Which of these 11 crystals that contain indium has a Debye temperature of 295 K, within 20 K? We'll check them one by one, using PET-OMat-S+D3(BJ) in UPET 0.3.1. Here's the mean atomic mass of each candidate. That part is known already.

```
candidate     structure  mean atomic mass (u)
Sc3In2N5           R-3m                    43
Ga4In3Sb7           R3m                   105
Ga2InAs3           P3m1                    80
In4BSb3As2           Cm                    99
CsInP2S6           Imm2                    50
YInN2              R-3m                    58
Ga4In2Sb3As3       P3m1                    92
Sr2Al3InS8           Pm                    45
AlInCu2O4          R-3m                    42
Ga3InAs4          P-4m2                    78
ScAl2InN4        P4/mmm                    34
```

Here is a useful trend. Among crystals that contain indium, when the mean atomic mass is higher, the Debye temperature is mostly lower. Earlier results show this. We follow it.

We start with Ga4In3Sb7. Its Debye temperature comes out at 204 K. Below target. Next is Ga4In2Sb3As3, whose mean atomic mass is lower, at 92 u. We get 248 K. From the last two points, a straight line gives a mean atomic mass of roughly 78 u. Ga3InAs4 is closest among the rest, at 78 u. We get 284 K. That is within the tolerance of the target. So we have found it, after three runs.